Using the unnamed code with PBE, I searched for the strain along [001] under uniaxial stress at which the volume per atom of Sc4AlInN6 (C2/m) comes to 11.298 Å³, within 0.010 Å³. The settings we could run are -2, -1, 0, +1 and +2 %. Nothing in between was computed.

Starting point 0 %, result 11.263 Å³.

Stretching a crystal usually gives it more volume. Given that the value is too low, +1 % is the sensible next setting, and it gives 11.328 Å³. The target of 11.298 Å³ lies between the results for 0 % and +1 %, which are neighbouring settings, but neither result is within the tolerance. The closest is +1 %, with 11.328 Å³. A straight line between the two results reaches the target at about +0.5 %.